For Ti4PdPt3Sn4 (P-43m), the effective electron mass depends on the shear strain between [110] and [001]. The search seeks an effective electron mass of 1.60 mₑ, within 0.01 mₑ. The calculations use VASP with SCAN. Before the calculations, all structures were relaxed with r2SCAN. Runs can be made at 0, +2.25, +4.5 and +6.75 % only.

The first run is made at 0 %. The result is 1.44 mₑ. A result that is too low at an extreme setting leaves settings on one side only. The search therefore continued with +4.5 %. This run gave 1.49 mₑ. The step went in the right direction but fell short. At +6.75 %, further along, the value is 1.60 mₑ. This is within the tolerance, and the search ended.